For BaSe (rock salt), the pressure is varied until the lattice parameter a comes within 0.0040 Å of 6.5246 Å, with each setting calculated in VASP 6.6.1 at the PBEsol level. Only the settings 0, 0.5, 1 and 1.5 GPa are available for runs.

A first calculation at 0 GPa yields 6.5498 Å. The next setting is 0.5 GPa, since the value so far is too high and pressure usually shortens the lattice parameters. The run with 0.5 GPa returns 6.5236 Å. With this result inside the tolerance, the search is complete after two runs.